Here we search 11 crystals of three elements for an effective electron mass of 0.43 mₑ, to within 0.03 mₑ. Each candidate is calculated in turn with PBE+D3(BJ), using GPAW 26.7.0. Structure relaxation was done separately, with PBEsol, ahead of the calculations reported here.

Earlier calculations already give the minimum direct gap of each candidate:

```
candidate	structure	minimum direct gap (eV)
BaSb2O6	P-31m	3.281
ZnCd3Se4	P3m1	0.672
NaCu3O2	R-3m	1.323
MgPbS2	Pmmn	1.509
GaIn3O6	Pm	1.179
CsAgO	I4/mmm	1.516
Si3SnO8	R3m	3.233
Cd2SeS	P-4m2	0.802
Ga2InP3	I-4m2	1.293
AlNO4	P3_221	5.671
AlBiO4	P3_221	1.349
```

The choice is guided by a trend seen earlier for crystals of three elements: those with a larger minimum direct gap tend to have a larger effective electron mass.

Candidate one is AlNO4, and it gives 0.56 mₑ. The result is above the target. Moving to a smaller minimum direct gap, we try BaSb2O6 (3.281 eV), which gives 0.44 mₑ. This is the crystal we were looking for, found after two runs.